Which biaxial strain in the (001) plane gives MnPt7 (Cmmm) an in-plane stress of 1.49 GPa, to within 0.30 GPa? We find out by calculating with SevenNet-l3i5 in SevenNet. The settings we can actually compute are -1.5, -0.75, +0.75 and +1.5 %, and that is the full list.

The first run, at +1.5 %, gives 2.77 GPa.

Right now we are too high. Here the physics helps: more stretching needs more tensile stress. That points us to +0.75 %, which gives 1.50 GPa.

We are within the tolerance now, so we can stop. In total it takes two runs.